**Searching among crystals of space group P2/m for a chosen shear modulus**

In this example we have 14 crystals of space group P2/m and want to find one whose shear modulus is 89.6 GPa, within 4.0 GPa. The shear modulus is calculated for one candidate at a time, using PET-OMat-S in UPET 0.3.1.

The mean nearest-neighbour distance of each candidate is already known from earlier calculations, and the table below lists it.

| candidate | mean nearest-neighbour distance (Å) |
|---|---|
| Hf5NbN6 | 2.2390 |
| TiNb3O8 | 2.0215 |
| Zr2TiCrN4 | 2.1742 |
| Co5NiCu2 | 2.4694 |
| Ir3WO8 | 1.9854 |
| Sc6AlInN8 | 2.2138 |
| CoNi2AuSn4 | 2.5765 |
| Zr6HfRuN8 | 2.2420 |
| CoPt2RuSi8 | 2.3756 |
| BaSrCd4Sb4 | 3.0367 |
| CaLuScTe2Se2 | 2.8183 |
| CoOsSb4 | 2.5780 |
| NbMoAs4 | 2.6040 |
| Ag2Au3Pd2Si3 | 2.5521 |

Earlier work on crystals of space group P2/m shows a trend that helps here, since a larger mean nearest-neighbour distance tends to come with a lower shear modulus. Following this trend, we can pick the next candidate more sensibly.

To get started, we calculate CoOsSb4 and obtain 71.5 GPa. Since the result is too low, the next candidate should have a smaller mean nearest-neighbour distance. Co5NiCu2, at 2.4694 Å, gives 80.8 GPa. A linear estimate from the last two results gives a mean nearest-neighbour distance of about 2.3666 Å. The closest remaining candidate is CoPt2RuSi8, at 2.3756 Å. The result is 34.5 GPa. With CoPt2RuSi8, the value went the wrong way, so the mean nearest-neighbour distance cannot be the only thing that counts. The search goes on. To bring the value up toward the target, we pick a crystal with a smaller mean nearest-neighbour distance, namely Ir3WO8 with 1.9854 Å. It yields 91.4 GPa. So this is the crystal we were looking for, with a result close enough to 89.6 GPa. The search took four runs.